Which of 10 crystals that contain gallium has an effective hole mass of 1.039 mₑ, within 0.100 mₑ? We calculate the effective hole mass for one candidate at a time, with optB86b-vdW in VASP. The geometries are those relaxed with PBEsol, not with the method used for the values.

We already know the band gap of every candidate from earlier calculations. Here they are.

<table>
<tr><th>candidate</th><th>structure</th><th>band gap (eV)</th></tr>
<tr><td>VGaC2</td><td>R3m</td><td>0.5</td></tr>
<tr><td>AlGaS3</td><td>R-3</td><td>1.7</td></tr>
<tr><td>Al2GaInN4</td><td>P3m1</td><td>1.0</td></tr>
<tr><td>AlGa2In3P6</td><td>P31m</td><td>1.0</td></tr>
<tr><td>AlGaO3</td><td>Cm</td><td>3.3</td></tr>
<tr><td>YGaN2</td><td>R-3m</td><td>1.5</td></tr>
<tr><td>BaHfGa2O6</td><td>I-42m</td><td>2.8</td></tr>
<tr><td>AlGa4InN6</td><td>Cm</td><td>1.5</td></tr>
<tr><td>Al4GaInN6</td><td>Cm</td><td>2.4</td></tr>
<tr><td>Al2GaInO6</td><td>Cm</td><td>2.8</td></tr>
</table>

Earlier results for crystals that contain gallium show that those with a larger band gap mostly have a larger effective hole mass. We use this to guide the choice. We start with AlGaS3. The result is 0.625 mₑ. This is too low. So we pick a crystal with a larger band gap: Al4GaInN6, with 2.4 eV. It gives 0.903 mₑ. The value falls short. We choose BaHfGa2O6, whose band gap of 2.8 eV is larger. The calculation yields 1.041 mₑ. That matches the target of 1.039 mₑ, and we stop here after three runs.